This part records a search among 13 films with (100) faces for an ionisation energy of 7.32 eV, within 0.10 eV. Each candidate was calculated on its own with r2SCAN in VASP 6.6.1. The geometries were relaxed with PBEsol in a separate step before I ran these calculations. Each candidate's band gap is known from earlier calculations and is given in the following table.

```
candidate        crystal structure                    film  band gap (eV)
MgGeN2(100)                 Pna2_1                  13.7 Å          1.829
Cd5TeSe2S2(100)               Imm2                   6.4 Å          2.026
ZrO2(100)                   Pca2_1                   5.3 Å          4.227
Y3P3S2O10(100)                   –  10 Å, S at the surface          3.277
Li2CdSiO4(100)                C2/m                   9.6 Å          2.515
Pb4TeSe3(100)                 C2/m                  21.4 Å          0.817
TiVO4(100)                    Cmmm                  12.9 Å          0.218
Hf2Ti2SO7(100)                   –   8 Å, S at the surface          3.282
NbGaO4(100)                   C2/m                   6.0 Å          4.077
AlGaInAs3(100)                Imm2                   8.2 Å          1.230
Hf2Ti2SeO7(100)                  –  8 Å, Se at the surface          2.996
NaMgF3(100)                   Pnma                   8.2 Å          6.750
CuAgS(100)                    Cmcm                   7.8 Å          1.728
```

In my earlier results for films with (100) faces, those with a larger band gap mostly also have a higher ionisation energy. I used this to guide the choice, but only within films with (100) faces.

For the first candidate, AlGaInAs3(100), I obtained 5.24 eV. Since the result was too low, the next candidate needed a larger band gap. I chose Hf2Ti2SO7(100), with 3.282 eV, and got 7.65 eV. Following a straight line through the last two results leads to a band gap of about 3.001 eV. I ran Hf2Ti2SeO7(100), the nearest remaining candidate at 2.996 eV, and obtained 7.34 eV. The value is close enough to 7.32 eV, so this crystal is the one I wanted, found after three runs.